**The shear modulus across crystals of four elements and how to hit a target**

Which of 9 crystals of four elements has a shear modulus of 42.9 GPa, within 2.0 GPa? We calculate the shear modulus for one candidate at a time with SevenNet-l3i5 in SevenNet.

The volume per atom of every candidate is already known from earlier calculations. The table below collects these values.

<table>
<tr><th>candidate</th><th>structure</th><th>volume per atom (Å³)</th></tr>
<tr><td>MnCd2SeS2</td><td>P3m1</td><td>26.1</td></tr>
<tr><td>LaTi2BiO6</td><td>P4/mmm</td><td>12.4</td></tr>
<tr><td>Mg2Zn2SeS3</td><td>P3m1</td><td>22.6</td></tr>
<tr><td>FeCoNiSi6</td><td>Imm2</td><td>12.8</td></tr>
<tr><td>TiCo3Ru3Mo</td><td>Pm</td><td>13.0</td></tr>
<tr><td>NbCo3Ru3Mo</td><td>Pm</td><td>13.3</td></tr>
<tr><td>MgZn3Cu2O6</td><td>R3</td><td>12.2</td></tr>
<tr><td>LuYSi2O7</td><td>C2</td><td>13.0</td></tr>
<tr><td>Ca3TiP2C</td><td>P-6m2</td><td>21.8</td></tr>
</table>

Earlier work on crystals of four elements suggests a helpful rule for them: where the volume per atom is larger, the shear modulus is mostly lower. This guides the choice.

The first candidate is Ca3TiP2C, with a shear modulus of 16.4 GPa. That is too low, so we turn to a crystal with a smaller volume per atom: NbCo3Ru3Mo, whose volume per atom is 13.3 Å³. It gives 41.8 GPa. That meets the target: NbCo3Ru3Mo gives 41.8 GPa, after two runs in total.